The aim of this part of the work was to locate the biaxial strain in the (010) plane for which the band gap of Al2GaInO6 (Cm) equals 3.02 eV within a tolerance of 0.01 eV. The calculations were carried out with r2SCAN in VASP 6.6.1. Since runs are possible only at -0.8, 0, +0.8 and +1.6 %, the answer is restricted to these values.

The first calculation, at 0 %, gives 3.17 eV. With the value above the target and only one run available, we probed the dependence with a calculation at -0.8 %, which gives 3.31 eV.

From a linear estimate through the previous two runs, the target should lie at about +0.86 %. The closest setting that can be used is +0.8 %, and it gives 3.13 eV. A straight line through the last two results reaches the target at about +1.78 %. The nearest available setting is +1.6 %, which gives 3.03 eV. This value lies within the tolerance, so the search was complete after four runs.